To find the share of Zn replaced by Cd at which ZnSe (zinc blende) has a longitudinal speed of sound of 4.124 km/s (within 0.040 km/s), I did a series of PBEsol runs with VASP. We can run at 0, 25, 50, 75 and 100 %, but not at anything in between or beyond those.

A first calculation at 50 % came out at 3.928 km/s. Since the result is below the target and one run says nothing about the direction, I ran a second calculation at 100 %, which came to 3.611 km/s. A straight line through the last two runs reaches the target at about 19 %. The nearest available setting is 25 %, which gave 4.148 km/s. That falls within the tolerance, so no further runs were needed.